So for BN (P-6m2), we're looking for the share of N replaced by C where the gap between filled and empty levels comes out at 0.58 eV, within 0.04 eV. The runs are rVV10, done in the unnamed code. The choices are 0, 3.12, 5.56 and 12.5 %. Those are the only settings we can run.

The first run is at 12.5 %, and it gives 0.23 eV. The first run used the extreme setting. Its value came out too low. That leaves one direction. We try 5.56 % and get 0.48 eV. The straight line through the last two results reaches the target near 2.8 %. So next is 3.12 %, the closest we have. That gives 0.59 eV. That is inside the tolerance. We end the search after three runs.

To sum up, here are all the runs in the order we made them.

\begin{tabular}{lr}
\hline
share replaced (\%) & gap between filled and empty levels (eV) \\
\hline
12.5 & 0.23 \\
5.56 & 0.48 \\
3.12 & 0.59 \\
\hline
\end{tabular}